### Finding the biaxial strain in the (100) plane for a target volume per atom in HfTi3O8 (C222)

At which biaxial strain in the (100) plane does the volume per atom of HfTi3O8 (C222) come to 12.596 Å³, within 0.030 Å³? This is answered with calculations in the chgnet package, using CHGNet 0.3.0. We can run calculations at the following settings only: -3, -1.5, 0, +1.5 and +3 %.

We begin with a run at +1.5 %. This gives 12.481 Å³. The last value was too low. It is known that stretching a crystal usually gives it more volume. We therefore try +3 %. With this setting the result is 12.617 Å³. The result falls inside the tolerance. The search is complete.